### A target longitudinal speed of sound among crystals of space group P-6m2

The search looks among 10 crystals of space group P-6m2 for one with a longitudinal speed of sound of 4.87 km/s, within 0.10 km/s. Each candidate is calculated in turn with r2SCAN in the unnamed code.

The volume per atom of every candidate is known from earlier calculations. It is listed in the following table.

```json
[
  {"candidate": "ZrMo3N4", "volume per atom (Å³)": 10.514},
  {"candidate": "HfNbV2N4", "volume per atom (Å³)": 9.836},
  {"candidate": "TiGa2Ag", "volume per atom (Å³)": 16.354},
  {"candidate": "NbAlWC", "volume per atom (Å³)": 13.825},
  {"candidate": "W2MoN3", "volume per atom (Å³)": 10.182},
  {"candidate": "HfMo3N4", "volume per atom (Å³)": 10.412},
  {"candidate": "BaSrO2", "volume per atom (Å³)": 18.688},
  {"candidate": "SrCdSi", "volume per atom (Å³)": 27.074},
  {"candidate": "Mo2AsP", "volume per atom (Å³)": 15.246},
  {"candidate": "TiAgPt2", "volume per atom (Å³)": 15.880}
]
```

In crystals of space group P-6m2, the volume per atom and the longitudinal speed of sound mostly move in opposite directions, as earlier results show. Those with a larger volume per atom thus tend to have a lower longitudinal speed of sound. This guided the search.

1. The search starts with SrCdSi. The result is 4.35 km/s.
2. The result is too low. The next crystal, BaSrO2, has a smaller volume per atom of 18.688 Å³. It yields 4.81 km/s.

The search ends with BaSrO2. Its value of 4.81 km/s meets the target.